How the strain along [100] under uniaxial stress sets the band gap of Zn8Cd2TeSeS8 (Pm)

Here we want to know what strain along [100] under uniaxial stress brings the band gap of Zn8Cd2TeSeS8 (Pm) to 1.542 eV, within a tolerance of 0.008 eV. Each step is a calculation with HSE06@PBE using GPAW 26.7.0. Before these calculations, the crystal structures had been relaxed with PBEsol. In this tutorial, the only settings we can run are -1.5, -0.75, 0, +0.75 and +1.5 %.

To begin, a run at 0 % yields 1.555 eV.
Since the result is too high and a single run cannot show the direction, we try -1.5 % next, which gives 1.630 eV.
The last step went the wrong way, so the next run is on the other side, at +0.75 %. It gives 1.517 eV.
The search ends without a match. The target of 1.542 eV lies between the results for 0 % and +0.75 %, which are neighbouring settings, but neither result is within the tolerance. The closer one is 0 %, with 1.555 eV. A straight line between the two results reaches the target at about +0.26 %.